Among 9 crystals that contain silicon, we look for one with a band gap of 5.80 eV, within 0.20 eV. Each candidate is calculated in turn with LDA in VASP. The geometries come from an earlier relaxation with PBEsol.

The candidates and their known mean atomic masses are as follows.

```
candidate        mean atomic mass (u)
CoPtSiGe (P4mm)                    89
SiC (Cc)                           20
Si2Ge (P-3m1)                      43
SiGe2 (P3m1)                       58
SiO2 (C222_1)                      20
TiSi2Ge3N8 (Pm)                    31
Si3CO8 (C2)                        19
SiGeSn2 (Cm)                       85
W2MoSi6 (C222)                     70
```

Earlier results for crystals that contain silicon show that those with a higher mean atomic mass mostly have a smaller band gap. This guides the choice among the candidates.

1. The calculation for W2MoSi6, the first candidate, gives 0.00 eV.
2. Since the value falls short of the target, Si3CO8 follows, with a lower mean atomic mass of 19 u. It yields 5.73 eV.

This crystal is therefore the one sought, and the search ends after two runs.